Matching a target band gap among crystals that contain tellurium

Among 9 crystals that contain tellurium, a crystal with a band gap of 0.377 eV, within 0.060 eV, was sought. Candidates were calculated one after another with evGW0@r2SCAN in VASP. Before these calculations, all structures had been relaxed using HSE06+D3. The candidates and their known values of mean atomic mass were as follows.

\begin{tabular}{lr}
\hline
candidate & mean atomic mass (u) \\
\hline
Ga2TeSe (P-6m2) & 87 \\
Sb2Te3 (R-3m) & 125 \\
In2TeSe (P-3m1) & 109 \\
Al2TeSe (P-6m2) & 65 \\
In2TeSe (P-6m2) & 109 \\
W2TeSe2S (P3m1) & 114 \\
Bi3SbTe4Se2 (Pm) & 142 \\
Ga7InTe3Se5 (P3m1) & 86 \\
TeH4CN2 (Pnma) & 21 \\
\hline
\end{tabular}

Since earlier results for crystals that contain tellurium had mostly paired a higher mean atomic mass with a smaller band gap, this relation was used to pick the next candidate.

In2TeSe (P-6m2) was calculated first and gave 0.935 eV.

Since the value was above the target, the search moved to a higher mean atomic mass with Sb2Te3, at 125 u, which gave 0.357 eV.

This crystal was the one sought, and no further candidates were examined.